# Searching over share of Te replaced by Se for a target band gap in SnTe2 (single layer)

At which share of Te replaced by Se does the band gap of SnTe2 (single layer) come to 0.12 eV, within 0.04 eV? I answered this with PBEsol calculations in GPAW 26.7.0. Before these calculations, the crystal structures were relaxed with PBE. Runs can be done at 0, 50, 83.3 and 100 % and at no other setting.

I began with a run at 50 % and got 0.21 eV.

The value is too high, and one run alone does not show the direction. A second run at 100 % gave 0.78 eV.

Wrong direction. On the other side, at 0 %, I got 0.00 eV.

No setting met the tolerance. The target of 0.12 eV lies between the results for 0 % and 50 %, which are neighbouring settings, but neither result is close enough. The closer of the two is 50 %, at 0.21 eV. A straight line between the two results reaches the target at about 29 %.

For reference, here are all of these runs in the order they were carried out.

\begin{tabular}{lr}
\hline
share replaced (\%) & band gap (eV) \\
\hline
50 & 0.21 \\
100 & 0.78 \\
0 & 0.00 \\
\hline
\end{tabular}